### Which strain along [11-20] under uniaxial stress gives TaWTeSe3 (P3m1) the desired volume per atom

Target: a volume per atom of 22.411 Å³ for TaWTeSe3 (P3m1), within 0.010 Å³. Setting: strain along [11-20] under uniaxial stress. Method: optB86b-vdW in VASP 6.6.1. Calculations are available only at -2.4, -1.6, -0.8 and 0 %.

The search begins at -2.4 %, with a result of 22.227 Å³. Because stretching a crystal usually gives it more volume, a result that is too low points to -1.6 %. That setting gives 22.315 Å³. A linear estimate from the last two runs gives about -0.73 %. We run at -0.8 %, the closest setting, and obtain 22.408 Å³. This value is close enough to 22.411 Å³. The search is complete after three runs.